The biaxial strain in the (001) plane is adjusted until the mean nearest-neighbour distance of CaO (rock salt) lies within 0.0020 Å of 2.3654 Å. Each run uses rigid-ion Morse as implemented in LAMMPS. Runs could be carried out at 0, +1.2, +2.4 and +3.6 % and at no other setting.

Starting at +2.4 %, the calculation returns 2.3690 Å. Since the value is too high and one run gives no direction, the next run is at +1.2 %. It yields 2.3780 Å. The change led away from the target. Reversing direction, the next run is at +3.6 %. It gives 2.3605 Å. The target of 2.3654 Å is not reached within the tolerance by any available setting. It lies between the results for +2.4 % and +3.6 %, which are neighbours in the range. The result for +2.4 % is nearer, at 2.3690 Å. A linear estimate puts the target at about +2.9 %.